Calculations with PBE in VASP 6.6.1 were used to determine the biaxial strain in the (11-20) plane for which Y2O3 (R-3c) reaches a volume per atom of 14.573 Å³, within 0.030 Å³. The available runs are restricted to -2.4, -1.6, -0.8 and 0 %, and intermediate settings were not computed.

A first calculation at 0 % yields 14.767 Å³. It is known that stretching a crystal usually gives it more volume. As the value so far is too high, the search turned to −0.8 %, where the result was 14.628 Å³.

That step went the right way but not far enough, so we moved further to −1.6 %, which gives 14.485 Å³. Between the neighbouring settings −1.6 % and −0.8 % the result crosses the target of 14.573 Å³, but neither lies within the tolerance, so no available setting fits. Of the two, −0.8 % comes closest with 14.628 Å³, and a linear estimate puts the target at about −1.11 %.